Crystals that contain gallium: which one has the wanted minimum direct gap

We look for a minimum direct gap of 1.8 eV, within 0.1 eV, among 12 crystals that contain gallium. One crystal is calculated at a time. The method is MVS, and the program is VASP 6.6.1. The crystal structures were relaxed with r2SCAN before these calculations. Each candidate has a known mean atomic mass. These values are listed here.

\begin{tabular}{lrr}
\hline
candidate & structure & mean atomic mass (u) \\
\hline
GaInAg2S4 & I-42m & 66 \\
Ga2CuSbS2 & I-4m2 & 65 \\
Al2GaAsP2 & P3m1 & 43 \\
GaAlP2 & Pmn2\_1 & 40 \\
LiGaS2 & I-42d & 35 \\
NaGaS2 & I-42d & 39 \\
GaCu2BS4 & I-42m & 42 \\
Be2GaCuS4 & I-42m & 35 \\
GaSbO4 & C2/m & 43 \\
GaAg2BiS4 & I-42m & 78 \\
Al2GaIn2P5 & R3m & 51 \\
GaAuS2 & I-42d & 83 \\
\hline
\end{tabular}

Candidates are chosen with one trend in mind. In earlier results for crystals that contain gallium, those with a higher mean atomic mass mostly show a smaller minimum direct gap.

The first candidate is NaGaS2. Its minimum direct gap comes out as 4.0 eV.

This lies above the target. Next is Ga2CuSbS2, whose mean atomic mass is higher, at 65 u. Its result is 0.2 eV.

From a straight line through the last two results, the mean atomic mass should be about 54 u. Al2GaIn2P5, with 51 u, is the nearest one left. It gives 2.2 eV.

Result: none found. The mean atomic mass sought lies between 51 u and 65 u, judging by the search rule and the data gathered. Every candidate inside that window has already been tried. The best result belongs to Al2GaIn2P5, at 2.2 eV.